## Finding the strain along [100] under uniaxial stress that gives LiAg3Pd2H4 (Amm2) a prescribed density

For LiAg3Pd2H4 (Amm2), the density depends on the strain along [100] under uniaxial stress. The aim is to find the setting that gives 7.946 g/cm³ within a tolerance of 0.007 g/cm³, and PBE calculations in VASP 6.6.1 are used for this. The settings at which a calculation may be performed are restricted to -1, 0, +1 and +2 %.

First, the calculation is carried out at 0 %. The result is 7.965 g/cm³. It is known that stretching a crystal usually lowers its density. With the current value too high, the setting is therefore moved to +2 %, and 7.899 g/cm³ is obtained. A straight-line estimate from the last two runs gives approximately +0.6 %. The nearest possible setting, +1 %, is taken, and a value of 7.930 g/cm³ results. No setting meets the tolerance. The neighbouring settings 0 % and +1 % give results on either side of 7.946 g/cm³, and the nearer of them, from +1 %, is 7.930 g/cm³. Linear interpolation between the two places the target at about +0.5 %.